From a pool of 12 crystals that contain gallium, one candidate at a time is calculated with PBEsol+D3(BJ) in GPAW, with the goal of finding a band gap of 0.92 eV to within 0.06 eV.

Previously computed values of the mean nearest-neighbour distance are collected for all candidates in the following table.

| candidate | mean nearest-neighbour distance (Å) |
|---|---|
| Ga3Cu2 (P-3m1) | 2.4393 |
| LiGaC (half-Heusler) | 2.1381 |
| AlGa5P6 (C222) | 2.3521 |
| Ga4TeSeS2 (P3m1) | 2.4215 |
| GaInSbAs (R3m) | 2.5273 |
| Li2GaAu (F-43m) | 2.6262 |
| Ga3SbAsP (Pm) | 2.4185 |
| GaInN2 (P-4m2) | 2.0202 |
| Al4GaInAs6 (C222) | 2.4523 |
| AlGaIn2As4 (P-42m) | 2.4876 |
| AlGa2P3 (P3m1) | 2.3522 |
| Ga4AsP3 (P-43m) | 2.3702 |

The choice of candidates is guided by the observation, from earlier results for crystals that contain gallium, that a larger mean nearest-neighbour distance tends to coincide with a smaller band gap.

The initial calculation, for Ga3Cu2, returns a band gap of 0.00 eV.

The result is below the target, so LiGaC, with a smaller mean nearest-neighbour distance of 2.1381 Å, is calculated next and gives 0.91 eV.

The result agrees with 0.92 eV within the tolerance, so this crystal is the one sought.